At which thickness of a film with (110) faces does the work function of RuSi (CsCl type) come to 4.907 eV, within 0.005 eV? We answer this with PBEsol calculations in the unnamed plane-wave code. Runs are possible only at 4.1, 6.2, 8.2 and 10.3 Å.

The first result, at 10.3 Å, is 5.012 eV. Since the first run, at an extreme setting, came out too high, settings on only one side are left. Next: 6.2 Å, giving 4.979 eV.

Still short of the target after a step in the right direction. The next run, at 4.1 Å, gives 4.910 eV. The target, 4.907 eV, is met within tolerance. Search complete.